This exercise looks for a maximum zone-centre phonon frequency without LO shift of 702.5 cm⁻¹, within 20.0 cm⁻¹, among 10 crystals of two elements. Candidates are run one after the other with SevenNet-0 in SevenNet. Earlier calculations give the mean nearest-neighbour distance for every candidate. These values are collected in the following table.

```json
[
  {"candidate": "Co3Pd2 (I4/mmm)", "mean nearest-neighbour distance (Å)": 2.5090},
  {"candidate": "ZrO2 (P2_1/c)", "mean nearest-neighbour distance (Å)": 2.1098},
  {"candidate": "Sn3N4 (P6_3/m)", "mean nearest-neighbour distance (Å)": 2.0587},
  {"candidate": "CoPt (P4/mmm)", "mean nearest-neighbour distance (Å)": 2.6665},
  {"candidate": "Ba4Sb3 (I-43d)", "mean nearest-neighbour distance (Å)": 3.4960},
  {"candidate": "Al3Cu5 (P2/m)", "mean nearest-neighbour distance (Å)": 2.5659},
  {"candidate": "NiAg (P4/mmm)", "mean nearest-neighbour distance (Å)": 2.7155},
  {"candidate": "VZn3 (Cu3Au type)", "mean nearest-neighbour distance (Å)": 2.7107},
  {"candidate": "Si7Sn3 (Imm2)", "mean nearest-neighbour distance (Å)": 2.4359},
  {"candidate": "IrSb3 (Im-3)", "mean nearest-neighbour distance (Å)": 2.6534}
]
```

For crystals of two elements, earlier results link a larger mean nearest-neighbour distance to a lower maximum zone-centre phonon frequency without LO shift in most cases. The choice of candidates follows this rule.

We start with Al3Cu5 and obtain a maximum zone-centre phonon frequency without LO shift of 326.3 cm⁻¹.

We need a higher value and therefore a smaller mean nearest-neighbour distance. The next candidate, Sn3N4 (2.0587 Å), yields 704.3 cm⁻¹.

With this result the target of 702.5 cm⁻¹ is met, and the search among the crystals is complete.